To find which of 17 crystals that contain titanium has a shear modulus of 40 GPa within 4 GPa, I calculated the shear modulus for one candidate at a time with PET-OMAD-S in UPET. The formation energy of every candidate is available from previous calculations, listed below.

| candidate | structure | formation energy (eV/atom) |
|---|---|---|
| ZrHf2TiN4 | Cmmm | −1.937 |
| TiTaW2 | P4/mmm | 0.001 |
| HfTi3N4 | Pm-3m | −1.931 |
| Ti3RuOs2 | P-3m1 | −0.700 |
| TiCu | CsCl type | −0.044 |
| Ti2WSi2Ge4 | C2 | −0.415 |
| Ti2C | Fd-3m | −0.723 |
| TiAl2Ru | F-43m | −0.527 |
| HfTiB4 | Immm | −1.064 |
| TiTaSi2Ge2 | F222 | −0.510 |
| Ti2NbAl10W3 | P4mm | −0.205 |
| HfTi2TaSi4 | Pm | −0.792 |
| TiAl2WSn2 | Cc | 0.008 |
| Hf2Ti2CN | P2 | −1.023 |
| Ti2Al5W | P4/mmm | −0.261 |
| Ti3AlC | Pm-3m | −0.644 |
| ZrTiGe2 | P-6m2 | −0.676 |

Among crystals that contain titanium, a higher formation energy has mostly gone together with a lower shear modulus in earlier results, and we can use that to pick candidates.

The first candidate is Ti2C, and its shear modulus comes out at 85 GPa.

Too high. A higher formation energy should help, so Ti2NbAl10W3 is next, with a formation energy of −0.205 eV/atom, and it gives 56 GPa.

The result is above the target, so I moved to a crystal with a higher formation energy, namely TiTaW2 (0.001 eV/atom). That gives 43 GPa.

So this crystal is the one, found after three runs.